## A target formation energy among crystals of space group Cm

This search runs through 10 crystals of space group Cm, one calculation at a time, until one has a formation energy of -0.85 eV/atom, within 0.09 eV/atom. All calculations use SevenNet-0+D3(BJ) in SevenNet 0.13.0.

The following table shows the mean atomic mass of each candidate, a property available before the search begins.

```
candidate	mean atomic mass (u)
Y3Al2In3N8	48.6
MgZnGeO4	32.3
YSc4InN6	39.0
AlGaS3	38.6
Hf3SeS5	86.1
ZrTi3SO7	31.6
AlGa4InAs6	72.5
La2SiGeO7	44.6
AlGaSe3	66.7
AlGaO3	28.9
```

Previous results for crystals of space group Cm point to a pattern. Those with a higher mean atomic mass tend to have a higher formation energy, and this pattern steers the search.

Starting with AlGaO3, we find a formation energy of -2.53 eV/atom.

The result is below the target. Turning to a crystal with a higher mean atomic mass, we pick AlGaSe3 (66.7 u) and get -0.65 eV/atom.

Too high, so we move to a lower mean atomic mass. The choice is Y3Al2In3N8, whose mean atomic mass is 48.6 u, and its result is -0.89 eV/atom.

With this, the target of -0.85 eV/atom is met within the tolerance, and the search among the crystals is over.